**Finding the biaxial strain in the (110) plane that gives Ba2TaBiO6 (Fm-3m) a chosen volume per atom**

We want to know at which biaxial strain in the (110) plane the volume per atom of Ba2TaBiO6 (Fm-3m) reaches 16.294 Å³, within 0.010 Å³. We answer this with PET-OMat-S calculations in UPET 0.3.1. Runs are available at -0.5, 0, +0.5 and +1 % and at no other settings.

The first run, at 0 %, gives 16.385 Å³.

The value obtained so far is too high. Since stretching a crystal usually gives it more volume, the next run uses −0.5 %, which gives 16.297 Å³. This is within the tolerance, so the search is complete.